Among 11 films with (100) faces, one with a minimum direct gap of 2.8 eV, within 0.1 eV, was sought. Each candidate was calculated in turn with PBE in VASP. The table below lists the mean nearest-neighbour distance of the candidates, taken from earlier calculations.

\begin{tabular}{lrrr}
\hline
candidate & crystal structure & film & mean nearest-neighbour distance (Å) \\
\hline
SnO2(100) & – & 7 Å, O at the surface & 2.05 \\
Mg2Zn3O5(100) & C2/m & 10.2 Å & 2.08 \\
CdHg4Te5(100) & I-4m2 & 4.7 Å & 2.79 \\
Cd2HgTe3(100) & I-4m2 & 4.7 Å & 2.79 \\
TaNbO5(100) & Pmn2\_1 & 3.9 Å & 1.86 \\
Cs2SnCl6(100) & Fm-3m & 7.6 Å & 2.72 \\
HfSiO4(100) & I-4m2 & 5.6 Å & 1.77 \\
Pb5Te4Se(100) & C2/m & 6.6 Å & 2.98 \\
Al2O3(100) & – & 12 Å, Al at the surface & 1.80 \\
ScAl2Ga3N6(100) & – & 10 Å, Sc at the surface & 1.91 \\
MgZnO2(100) & Ama2 & 8.2 Å & 1.94 \\
\hline
\end{tabular}

Among films with (100) faces, a larger mean nearest-neighbour distance mostly went with a smaller minimum direct gap in earlier results, and the search made use of this. The search began with Pb5Te4Se(100), whose minimum direct gap came out as 0.7 eV. Being too low, this pointed to a crystal with a smaller mean nearest-neighbour distance. The choice was Mg2Zn3O5(100), with 2.08 Å, and it gave 1.6 eV. This was too low, so a crystal with a smaller mean nearest-neighbour distance came next: HfSiO4(100), with a mean nearest-neighbour distance of 1.77 Å. It gave 3.5 eV. The straight line through the two latest results met the target at a mean nearest-neighbour distance of about 1.88 Å, and TaNbO5(100), at 1.86 Å, was the nearest candidate left. It gave 2.8 eV. This crystal met the target of 2.8 eV and was therefore the one sought.